Here we search for the share of S replaced by O at which the transverse speed of sound of SnS2 (Fd-3m) equals 2.990 km/s to within 0.040 km/s, using r2SCAN in VASP 6.6.1. The workflow supports runs at 0, 12.5, 50, 75 and 100 % and at no other settings.

At 0 %, the first run gives 2.640 km/s. A first run at the outermost setting gave a value that was too low. The only way to go from there is toward the other end, so we tried 50 % next and got 2.893 km/s. A straight line through the last two runs reaches the target at about 69 %. The nearest available setting is 75 %, which gives 3.081 km/s. The target of 2.990 km/s lies between the results for 50 % and 75 %, which are neighbouring settings, but neither is within the tolerance. The closer one is 75 %, with 3.081 km/s. A straight line between the two results reaches the target at about 63 %.